Which thickness of a film with (001) faces brings the mean nearest-neighbour distance of Ga (Cmce) to a set value

For Ga (Cmce), the mean nearest-neighbour distance is to be brought to 2.494 Å, within 0.004 Å, by choosing the thickness of a film with (001) faces. Calculations with PBEsol in GPAW 26.7.0 at different settings settle the question. Here the available settings are 6.7, 9, 11.2 and 13.4 Å, and results exist for no others.

The first run, at 11.2 Å, gives 2.502 Å. Since the result is too high and a single point gives no direction, a second run at 9 Å is needed. It yields 2.513 Å. The direction was wrong. Going to the other side, to 13.4 Å, yields 2.493 Å. This is within the tolerance, so the search ends here after three runs.